# Which pressure gives Ge7Sn (Cm) the wanted lattice parameter b

Runs with PBE in GPAW determine at which pressure the lattice parameter b of Ge7Sn (Cm) equals 4.1412 Å, within 0.0020 Å. Our setup supports runs at 0, 0.5, 1 and 2 GPa only.

Starting at 1 GPa, the calculation gives 4.1306 Å. Because pressure usually shortens the lattice parameters, a result that is too low points to 0 GPa as the next setting. That run gives 4.1548 Å. A straight line through the last two runs reaches the target at about 0.56 GPa. The nearest available setting is 0.5 GPa, which gives 4.1425 Å. That is within the tolerance, which ends the search after three runs.